### Locating the strain along [010] under uniaxial stress at which TaNbSe3 (P2_1/m) reached the desired density

In this section, the strain along [010] under uniaxial stress was sought at which the density of TaNbSe3 (P2_1/m) reached 8.734 g/cm³ to within 0.010 g/cm³. The runs were made with PET-OMAD-S in UPET 0.3.1. Only the settings -3, -1.5, 0, +1.5 and +3 % were open to calculation.

At 0 %, the first calculation yielded 8.672 g/cm³. The current result was too low. As stretching a crystal usually lowers its density, the setting was moved to -1.5 %, where the value came out at 8.731 g/cm³. With this value inside the tolerance, the search was complete after two runs.